Finding the pressure that gives ZnSiN2 (P-6m2) a chosen volume per atom

The aim is to find the pressure at which ZnSiN2 (P-6m2) has a volume per atom of 10.958 Å³, within 0.050 Å³. Each run is a PBE+D3(BJ) calculation in CP2K. A run can be set up at 0, 3, 6 and 12 GPa, but not at any other setting.

Starting at 0 GPa, the calculation gives 11.560 Å³. So far the result is too high. It is known that pressure lowers the volume per atom. This points to 6 GPa as the next setting, which gives 10.985 Å³. This is within the tolerance. The search is complete.